## Adjusting biaxial strain in the (001) plane to reach a target density for HfTi3Si4 (Pmn2_1)

This section determines the biaxial strain in the (001) plane for which the density of HfTi3Si4 (Pmn2_1) is 6.17 g/cm³ within 0.01 g/cm³. All runs use LDA in Quantum ESPRESSO 7.5. Runs are available at -1.5, -1, -0.5 and 0 % and at no intermediate or further settings.

At -1 %, the first calculation gives 6.22 g/cm³.

It is known that stretching a crystal usually lowers its density. With the current value too high, this points to -0.5 % as the next setting. The run gave 6.18 g/cm³.

Since this is close enough to 6.17 g/cm³, the search is complete.